This entry determines, by HSE06@PBE calculations in GPAW 26.7.0, the biaxial strain in the (010) plane at which WMo3S8 (Pmm2) attains a minimum direct gap of 1.851 eV within 0.009 eV. Before these calculations I relaxed the crystal structures with a different method, PBE+D3(BJ). Only the settings -1.6, -0.8, 0, +0.8 and +1.6 % are open to calculation.

The run at 0 % comes first and gives 1.909 eV. Too high. To find the direction I need a second point, and at +1.6 % I obtain 1.966 eV.

From the last two runs, a straight line points to about -1.63 %. At -1.6 %, the nearest available setting, the result is 1.788 eV. On a straight line through the last two runs the target lies at about -0.47 %, so I go to -0.8 %, the nearest setting on offer. It gives 1.854 eV. With this value inside the tolerance, the search is complete after four runs.